We look for the share of Sb replaced by As that brings the maximum zone-centre vibration frequency of GaAlSb2 (R3m) to 377.42 cm⁻¹, with a tolerance of 2.00 cm⁻¹, using PET-MAD-S 1.6 calculations in UPET 0.3.1. The runs are restricted to 0, 25, 50, 75 and 100 %, and no other settings can be used.

We start at 0 %, which gives 321.92 cm⁻¹. At the extreme setting the value is too low. With no setting further out to try, the search has to continue on the opposite side, and 50 % is the next candidate. Its result is 346.19 cm⁻¹. That moved the value the right way, though not far enough. Going further, to 100 %, gives 383.99 cm⁻¹. Since the target falls between the values obtained at 50 % and 100 %, we try 75 %, which lies between them, and obtain 373.87 cm⁻¹. Between 75 % and 100 % the result passes through 377.42 cm⁻¹, but neither setting gives a value within the tolerance. The nearer one is 75 %, with 373.87 cm⁻¹. On a straight line between the two results, the target would sit at approximately 84 %.